Among 8 single layers that contain bromine, we seek one with an electron affinity of 5.45 eV ± 0.04 eV, computing candidates in turn with LDA using GPAW. The calculations use structures previously relaxed with r2SCAN+D3(BJ).

Earlier calculations give the band gap of each candidate:

| candidate | band gap (eV) |
|---|---|
| ZrPbBr6 | 2.648 |
| InBr3 | 2.894 |
| Cd3Br4Cl2 | 3.440 |
| Mg4I5Br3 | 3.820 |
| BiBr3 | 2.859 |
| NbS2Br2 | 1.641 |
| AuBr | 1.906 |
| CdGeBr6 | 1.397 |

Earlier results for single layers that contain bromine show that a larger band gap mostly goes with a smaller electron affinity, which guides the choice.

For InBr3, the first candidate, the electron affinity is 4.21 eV. To raise the result, the next candidate has a smaller band gap: CdGeBr6 at 1.397 eV, yielding 5.44 eV. The search stops here: this is the crystal sought.